This search concerns TaSiSnC (Pmm2): which biaxial strain in the (001) plane brings its density of states near the Fermi level to 0.45 states/eV per atom, within 0.01 states/eV per atom? Each run is a calculation with PBEsol in GPAW 26.7.0. Calculations are possible at -2.4, -1.6, -0.8 and 0 % and at no other settings.

A first run is made at 0 %. It gives 0.54 states/eV per atom. Since the first run was made at an extreme setting and returned a value that was too high, the search can continue in one direction only. The next run used -1.6 % and gave 0.48 states/eV per atom.

Drawing a straight line through the last two results places the target at about -2.40 %. The run is made at -2.4 %, the nearest setting, and gives 0.45 states/eV per atom. This value meets the tolerance, and no further runs are needed.